### Matching a required band gap among crystals of three elements

Among 13 crystals of three elements, one with a band gap of 0.7 eV to within 0.1 eV is sought. Each candidate in turn is calculated with LDA in ABINIT 10.8.3. All structures used here had first been relaxed with r2SCAN.

The search can draw on the mean atomic mass of each candidate, already known and given in the table below.

| candidate | structure | mean atomic mass (u) |
|---|---|---|
| Ca4Bi2O | I4/mmm | 84.90 |
| In5Sb3P2 | Imm2 | 100.13 |
| NbMoN2 | P-6m2 | 54.22 |
| Al3GaP4 | Pm | 34.32 |
| Cs2TiF6 | P-3m1 | 47.52 |
| MgSnO3 | R-3 | 38.20 |
| TaNbN | Cm | 95.95 |
| WSnO5 | Pm | 54.65 |
| HfSO | P2_13 | 75.52 |
| Mg3ZnO4 | P-43m | 25.29 |
| Na2PtC2 | P-3m1 | 53.02 |
| Si2GeC | I-42d | 35.20 |
| WMoN2 | P-6m2 | 76.95 |

Previous results for crystals of three elements show mean atomic mass and band gap mostly moving in opposite directions, those with a higher mean atomic mass having a smaller band gap. This guides the selection.

The first candidate is MgSnO3, whose band gap comes out as 2.8 eV.

To bring the value down, a crystal with a higher mean atomic mass is needed. HfSO, with 75.52 u, gives 2.7 eV.

Too high a result calls for a higher mean atomic mass. The choice falls on In5Sb3P2, whose mean atomic mass is 100.13 u, and it gives 0.0 eV.

A straight line through the last two results puts the target at a mean atomic mass of about 93.75 u. Among the crystals left, TaNbN comes nearest, with 95.95 u, and it gives 0.0 eV.

This is too low, so a crystal with a lower mean atomic mass comes next: Ca4Bi2O, with a mean atomic mass of 84.90 u. It gives 0.8 eV.

This crystal meets the target, and the search ends after five runs.